**Finding a target uniaxial stress for Cu3AsS4 (P-43m) by varying the strain along [110] under uniaxial stress**

At which strain along [110] under uniaxial stress does the uniaxial stress of Cu3AsS4 (P-43m) reach 1.078 GPa, within 0.100 GPa? We answer this with calculations using OFR2 in VASP. Runs are available at -2, -1, +1 and +2 % and at no other settings.

The first run, at -2 %, gives -1.544 GPa. The value so far is too low. We know that more stretching needs more tensile stress, so the next setting to try is +1 %. It gives 0.707 GPa. We are closer but not there yet. A run further on, at +2 %, gives 1.346 GPa. The search ends without a match. The settings +1 % and +2 % sit next to each other, and the target of 1.078 GPa falls between their results, yet both miss the tolerance. Of the two, +2 % comes closest with 1.346 GPa. If we draw a straight line between the two results, it meets the target at roughly +1.6 %.